The task: among 12 crystals of space group Cmmm that contain selenium, find one with a volume per atom of 23.3 Å³, within 0.5 Å³. Each candidate is calculated in turn with SevenNet-l3i5 in SevenNet. The table lists the known mean atomic mass of each candidate:

| candidate | mean atomic mass (u) |
|---|---|
| HfTi2Pb3Se9 | 107 |
| AlWSe2S2 | 72 |
| In4TeSeO4 | 73 |
| ZrHf3Se8 | 105 |
| Ge4TeSe3 | 82 |
| Sc4TeSeO4 | 45 |
| MgCdSn2Se4 | 86 |
| Hg4TeSe3 | 146 |
| MgZnSe2 | 62 |
| Ga4TeSeO4 | 55 |
| Al4TeSeO4 | 38 |
| Pb4SeS3 | 125 |

We can use a trend here. Earlier results for crystals of space group Cmmm that contain selenium show that the volume per atom is mostly larger where the mean atomic mass is higher. This points to the next candidate.

1. We start with Al4TeSeO4. The result is 13.0 Å³.
2. Too low. We move to a higher mean atomic mass and pick ZrHf3Se8 (105 u). The result is 23.3 Å³.

The result matches 23.3 Å³ within the tolerance. The search among the crystals stops here.